The target is a volume per atom of 13.370 Å³ for ScNbPb2O6 (Amm2), with a tolerance of 0.040 Å³. The setting to be varied is the biaxial strain in the (100) plane. All runs use PET-OMAD-S in UPET 0.3.1. Only the settings -2, -1, 0, +1 and +2 % can be computed. Values between them are not available.

The first run, at +2 %, gives 14.077 Å³. The current value is too high. We recall that stretching a crystal usually gives it more volume. This points to 0 % as the next setting, and the calculation gives 13.712 Å³. The last two runs define a straight line. It meets the target at roughly -1.9 %. The closest setting available is -2 %, with a result of 13.352 Å³. That value falls within the tolerance, and the search stops here.